Among 9 crystals with the cubic perovskite structure that contain hydrogen, the aim is one with a density of 7.09 g/cm³, give or take 0.20 g/cm³. The density is calculated with PBE in VASP 6.6.1 for one candidate after another. The table below lists the mean atomic mass of each candidate, known beforehand.

```
candidate  mean atomic mass (u)
SrAlH3                     23.5
TiCoH3                     22.0
CsCaH3                     35.2
TlSnH3                     65.2
LiBH3                       4.2
BaTiH3                     37.6
ZnCuH3                     26.4
NaCuH3                     17.9
PtHBr3                     87.2
```

Among crystals with the cubic perovskite structure that contain hydrogen, a higher mean atomic mass has mostly gone together with a higher density in earlier results, and that pattern guides the search.

The search starts with PtHBr3, which gives 7.51 g/cm³. Since the value is above the target, TlSnH3 follows, its mean atomic mass of 65.2 u being lower. It returns 7.21 g/cm³. This crystal fits, and the search ends here.